The aim is to find the strain along [111] under uniaxial stress at which the transverse strain of Ge (diamond) reaches -0.24 %, within 0.03 %. Calculations with PBEsol in GPAW are used to answer this. Calculations are available only at -1.6, -0.8, +0.8 and +1.6 %, so the question can be answered only for these settings.

A first calculation is made at +0.8 % and gives -0.13 %. It is known that a crystal that is stretched in one direction usually shrinks across it. With the current value too high, the search therefore continues at +1.6 %, where the result is -0.26 %. Since the target of -0.24 % is met within the tolerance, the search stops here. By interpolation between the runs, the value of exactly -0.24 % corresponds to about +1.477 %.